### A search among films that contain aluminium for a wanted value of band gap

Among 10 films that contain aluminium, I looked for one with a band gap of 1.347 eV (within 0.100 eV), calculating candidates one by one with r2SCAN in VASP.

The table below gives the mean nearest-neighbour distance of the candidates, taken from earlier calculations.

<table>
<tr><th>candidate</th><th>crystal structure</th><th>film</th><th>mean nearest-neighbour distance (Å)</th></tr>
<tr><td>AlIn2P2N(11-20)</td><td>P3m1</td><td>3.8 Å</td><td>2.1784</td></tr>
<tr><td>Al2Ru(110)</td><td>I4/mmm</td><td>13.4 Å</td><td>2.5505</td></tr>
<tr><td>AlBN2(11-20)</td><td>P3m1</td><td>4.3 Å</td><td>1.5708</td></tr>
<tr><td>SrAl2GaAs(11-20)</td><td>P3m1</td><td>8.5 Å</td><td>2.6475</td></tr>
<tr><td>NaAlSi(100)</td><td>P4/nmm</td><td>12.3 Å</td><td>2.7001</td></tr>
<tr><td>AlBSb2(11-20)</td><td>R3m</td><td>6.0 Å</td><td>2.2564</td></tr>
<tr><td>Al4GaSb4As(010)</td><td>Cm</td><td>6.5 Å</td><td>2.5755</td></tr>
<tr><td>Al2Pd(311)</td><td>antifluorite</td><td>5.3 Å</td><td>2.4760</td></tr>
<tr><td>Al2CO(11-20)</td><td>P-6m2</td><td>6.9 Å</td><td>1.9167</td></tr>
<tr><td>AlGa4Sb2As3(11-20)</td><td>R3m</td><td>4.1 Å</td><td>2.4618</td></tr>
</table>

The choice of the next candidate is guided by earlier results for films that contain aluminium, in which a larger mean nearest-neighbour distance mostly coincided with a smaller band gap.

For the first candidate, AlGa4Sb2As3(11-20), the band gap comes out as 1.697 eV.

That is too high, so the next candidate should have a larger mean nearest-neighbour distance: Al2Ru(110), at 2.5505 Å. It gave 0.000 eV.

Draw a straight line through the last two points. It reaches the target at a mean nearest-neighbour distance of roughly 2.4801 Å. Al2Pd(311), at 2.4760 Å, is the closest match left. It gives 0.000 eV.

I have to report that the search did not turn up the crystal. From the data collected so far, and following the selection rule, its mean nearest-neighbour distance ought to lie between 2.4618 Å and 2.4760 Å. No candidate that has not yet been tried sits in that window. For reference, the closest result was 1.697 eV for AlGa4Sb2As3(11-20).